Screening of crystals that contain lithium for a specified band gap

This memo sets out a search among 11 crystals that contain lithium for a band gap of 0.79 eV within 0.10 eV, calculating one candidate at a time with PBEsol in the unnamed plane-wave code.

The mean nearest-neighbour distance of each candidate is known from earlier calculations and is listed below.

```
candidate,structure,mean nearest-neighbour distance (Å)
LiYbRhSb,F-43m,2.8390
Li9Sb2As,Immm,2.6783
LiTaO3,cubic perovskite,2.1268
LiInSe2,I4_1/amd,2.6874
Li9BiSb2,Immm,2.8155
NaLiCO3,P6_3/mmc,1.6638
LiScRhSb,F-43m,2.7539
LiSbSe2,I4_1/amd,2.8053
Na3LiC2O6,P-6m2,1.6743
Li2TaNbO6,R3,1.9284
Li3AlGa2O6,Cm,1.7966
```

Earlier results for crystals that contain lithium show that those with a larger mean nearest-neighbour distance mostly have a smaller band gap. This guides the choice of candidates. First candidate: Li3AlGa2O6, giving a band gap of 1.17 eV. The value exceeds the target. We therefore moved to Li2TaNbO6, whose mean nearest-neighbour distance is larger at 1.9284 Å, and obtained 3.54 eV. Contrary to the rule of thumb, Li2TaNbO6 took the value further from the target, which shows that more than the mean nearest-neighbour distance is involved. Since the value is too high, the search moves to a larger mean nearest-neighbour distance and takes LiYbRhSb (2.8390 Å), which yields 0.00 eV. From the last two results, a linear estimate puts the target at a mean nearest-neighbour distance of roughly 2.6358 Å. Among those left, Li9Sb2As is nearest with 2.6783 Å. It yielded 0.76 eV. That matches the target of 0.79 eV, so this is the crystal being looked for.